Among 16 films that contain aluminium, we look for one with an ionisation energy of 5.864 eV ± 0.090 eV. Candidates are calculated one by one with r2SCAN in VASP 6.6.1. The calculations start from structures that had already been relaxed with PBEsol. Earlier calculations give the band gap of each candidate:

| candidate | crystal structure | film | band gap (eV) |
|---|---|---|---|
| AlBAs2(11-20) | R3m | 5.5 Å | 0.60 |
| ScAlAsP(100) | Pmn2_1 | 6.1 Å | 1.10 |
| Al5Ga2N7(110) | – | 11 Å, Ga at the surface | 2.88 |
| AlGaPN(11-20) | P3m1 | 5.2 Å | 1.54 |
| Al3As2P(100) | I-4m2 | 6.0 Å | 0.54 |
| YAlO3(11-20) | – | 8 Å, O at the surface | 4.64 |
| Al2S3(0001) | R-3c | 8.2 Å | 2.89 |
| AlGa2In2P5(11-20) | R3m | 6.0 Å | 0.76 |
| Al5As4P(100) | I-4 | 17.8 Å | 0.51 |
| YScAlN3(11-20) | P3m1 | 6.4 Å | 1.76 |
| Al3GaS6(010) | Cm | 3.6 Å | 2.07 |
| Al5SbAs4(11-20) | R3m | 8.2 Å | 1.18 |
| Al2PN(11-20) | P3m1 | 5.2 Å | 1.85 |
| AlBSbAs(11-20) | R3m | 7.7 Å | 0.78 |
| AlGa4As5(100) | I-4 | 9.0 Å | 1.01 |
| Al4GaAs5(100) | I-4 | 9.0 Å | 0.70 |

Earlier results for films that contain aluminium show that those with a larger band gap mostly have a higher ionisation energy. This guides the choice.

The first candidate is Al2S3(0001), with an ionisation energy of 7.374 eV. To bring the value down, the next choice has a smaller band gap: AlGa4As5(100), with 1.01 eV, giving 5.051 eV. Drawing a straight line through the last two points gives a band gap of about 1.67 eV for the target. YScAlN3(11-20), with 1.76 eV, is the nearest remaining candidate and gives 3.448 eV. The result for YScAlN3(11-20) moved away from the target, against the rule of thumb, so the band gap is not all that counts. The search continues. To raise the value, the next choice has a larger band gap: Al5Ga2N7(110), with 2.88 eV, giving 6.189 eV. The value is too high. Moving to a smaller band gap, we take Al3GaS6(010), whose band gap is 2.07 eV, and obtain 5.841 eV. This is the crystal the search was looking for. It took five runs.